The aim is the pressure that brings the lattice parameter a of Si3P4 (P6_3/m) to 9.716 Å, within 0.004 Å. Calculations with PBE+D3 in GPAW answer this. Computations were restricted to 0, 0.5, 1, 1.5 and 2 GPa.

A first run at 0.5 GPa gives 9.739 Å. 1 GPa is chosen next because the value is too high and pressure usually shortens the lattice parameters. It gives 9.718 Å. This lies within tolerance, so the search stops after two runs.